# Finding the share of Na replaced by Li that gives NaGaS2 (I-42d) its target volume per atom

The question for NaGaS2 (I-42d) is at which share of Na replaced by Li its volume per atom reaches 22.319 Å³, within 0.100 Å³. We answer it with PBEsol calculations in GPAW. The choice is restricted to the settings we can actually run, which are 0, 25, 50, 75 and 100 %.

At 75 %, the first result is 21.008 Å³. This falls short of the target, but from one run the direction is unclear. A run at 100 % gives 20.093 Å³. The straight line through the two most recent runs hits the target around 39 %. At 50 %, the nearest available setting, we get 21.694 Å³. From the last two runs, a linear estimate lands at about 30 %. The closest setting we can use is 25 %. Result: 22.299 Å³. That is inside the tolerance, so the search stops here after four runs.